The goal is a formation energy of -1.249 eV/atom, within 0.060 eV/atom. We test 13 crystals that contain silicon one by one, using PBE in VASP.

The table lists the volume per atom of each candidate, taken from earlier calculations.

```
candidate,structure,volume per atom (Å³)
ZrTi2TaSi4,Pm,15.68
TaSi2,I4/mmm,14.77
Nb3MoSi8,P2/m,14.49
NiIrSi,Pnma,12.47
ZrSi2Ge3,P3m1,24.16
TiCo4Mo5Si6,Amm2,13.18
Ti5SiN8,F-43m,10.53
Si3Pb3Sb8,Pm,33.47
ScCuSi,P-62m,15.69
MnRuSi2Ge2,Cmce,14.81
SiSn,NiAs type,22.89
Tm4CrSi,P4/mcc,24.46
Si2GeSnO8,Immm,9.57
```

In earlier results for crystals that contain silicon, a higher formation energy mostly comes with a larger volume per atom. Candidates are chosen with this in mind.

The first candidate is SiSn. Its formation energy comes out at 0.402 eV/atom. Too high, so a crystal with a smaller volume per atom is tried: Si2GeSnO8, at 9.57 Å³, which gives -2.021 eV/atom. Linear estimate: a volume per atom of about 13.81 Å³. Nearest remaining candidate: TiCo4Mo5Si6, at 13.18 Å³. Result: -0.479 eV/atom. The last two results suggest, by a linear estimate, a volume per atom of about 11.38 Å³. Ti5SiN8 is closest among those left, at 10.53 Å³. It yields -1.264 eV/atom. This crystal is the one sought, and the search stops.